The task is to find, among 13 crystals that contain aluminium, one with a formation energy of -0.30 eV/atom, to within 0.04 eV/atom. Each candidate is calculated separately with PBEsol in Quantum ESPRESSO 7.5.

The table below lists each candidate with its mean atomic mass, which is known in advance.

| candidate | mean atomic mass (u) |
|---|---|
| Al3GaS6 (Cm) | 34 |
| AlNi6Pd (P4/mmm) | 61 |
| Al8CoNiRh2Ru4 (Cmmm) | 59 |
| AlGaIn3P5 (C222_1) | 60 |
| TiTa2Al9 (C2/m) | 54 |
| TiAl2 (I4_1/amd) | 34 |
| Al3CoNiRu (P4mm) | 50 |
| Al3In4As4P3 (R3m) | 67 |
| YVAl6 (Cmmm) | 38 |
| LiAlS2 (P3m1) | 25 |
| AlAgRe2 (P4/mmm) | 127 |
| GaAl3N4 (P-43m) | 26 |
| SrLaAlO4 (I4mm) | 45 |

To choose among the candidates, we use what earlier results for crystals that contain aluminium show: a higher mean atomic mass mostly comes with a higher formation energy.

We begin with TiTa2Al9. Its formation energy comes out as -0.36 eV/atom.

The value is too low. A higher mean atomic mass should help, so Al8CoNiRh2Ru4 (59 u) is next. Its result is -0.76 eV/atom.

This is a step in the wrong direction. For Al8CoNiRh2Ru4 the mean atomic mass did not predict the result well, which shows that other factors matter too. The search goes on. Since the result lies below the target, we turn to a crystal with a higher mean atomic mass. This is AlNi6Pd, at 61 u, and it gives -0.18 eV/atom.

Because this is too high, we try AlGaIn3P5, which has a lower mean atomic mass (60 u), and obtain -0.30 eV/atom.

With this result the search is complete, and this is the crystal that was looked for.